For LiSbSe2 (single layer), the film height depends on the biaxial strain in its plane. Using PBEsol in VASP 6.6.1, we search for the biaxial strain in its plane that gives 8.576 Å, within 0.010 Å. Consider only -1, 0, +1 and +2 %, since runs at any other setting are not possible here.

The run at 0 % returns 8.703 Å. The first value lies above the target. A second run at +2 % is needed to find the direction, and it yields 8.572 Å. Since this agrees with the target 8.576 Å within the tolerance, the search stops here.